The task is to find the biaxial strain in the (001) plane that brings the mean nearest-neighbour distance of BaZrAl2O6 (P2_1/c) to 1.8396 Å, within 0.0008 Å. Each run uses rigid-ion Morse in LAMMPS. Only the settings -2.4, -1.2, 0, +1.2 and +2.4 % are available for this search.

Starting at +1.2 %, the calculation gives 1.8431 Å. The value so far is too high. Since stretching a crystal usually moves its atoms apart, the search moves to -1.2 %, which gives 1.8354 Å. The last two runs, joined by a straight line, point to about +0.1 %. The search takes 0 %, the nearest available, and obtains 1.8392 Å. This meets the target of 1.8396 Å within the tolerance, so no further run follows.